The electron affinity across films that contain phosphorus and how to hit a target

To find which of 12 films that contain phosphorus has an electron affinity of 4.553 eV within 0.030 eV, we run PBEsol calculations in SIESTA, one candidate at a time. We used crystal structures relaxed earlier with PBE. The table below summarizes what earlier calculations give for the band gap of each candidate.

| candidate | crystal structure | film | band gap (eV) |
|---|---|---|---|
| Al2GaIn2P5(010) | Cm | 8.0 Å | 1.35 |
| GaP(110) | zinc blende | 3.9 Å | 1.88 |
| Al5AsP3N(100) | – | 8 Å, N at the surface | 1.22 |
| GaInAsP(11-20) | R3m | 4.1 Å | 1.80 |
| In4P3N(11-20) | R3m | 10.2 Å | 0.52 |
| MgSnP2(110) | I-42d | 4.2 Å | 1.48 |
| Al5As4P(11-20) | R3m | 8.0 Å | 1.16 |
| Al5As2P3(100) | – | 8 Å, As at the surface | 1.28 |
| GaAlP2(11-20) | P3m1 | 3.9 Å | 2.05 |
| Ga3SbAsP(11-20) | P3m1 | 4.1 Å | 1.49 |
| Ga4As3P(11-20) | R3m | 4.0 Å | 1.73 |
| AlGa5P6(010) | Cm | 17.5 Å | 1.03 |

Earlier results for films that contain phosphorus show that those with a larger band gap mostly have a smaller electron affinity, which helps guide the choice here. Our first calculation, for GaInAsP(11-20), yields 3.489 eV. The value falls short, so we move to AlGa5P6(010), with a smaller band gap of 1.03 eV, and obtain 4.200 eV. The last two results, joined by a straight line, suggest a band gap of about 0.65 eV. The closest remaining match is In4P3N(11-20), with 0.52 eV, giving 4.537 eV. That makes it the crystal the search was after, and it ends after three runs.